At which pressure does the mean nearest-neighbour distance of BiAsPI (P3m1) reach 2.8168 Å, within 0.0009 Å? We answer this with PBEsol calculations in VASP 6.6.1. The choice is limited to 0, 0.5, 1 and 2 GPa. A run at a setting in between is not possible.

The first setting is 1 GPa. It gives 2.8080 Å. With the value too low, and knowing that pressure usually brings the atoms closer together, we choose 0.5 GPa. This run gives 2.8122 Å. A straight line through the last two runs reaches the target at about -0.05 GPa. The nearest available setting is 0 GPa. It gives 2.8173 Å. That is within the tolerance, so the search stops here.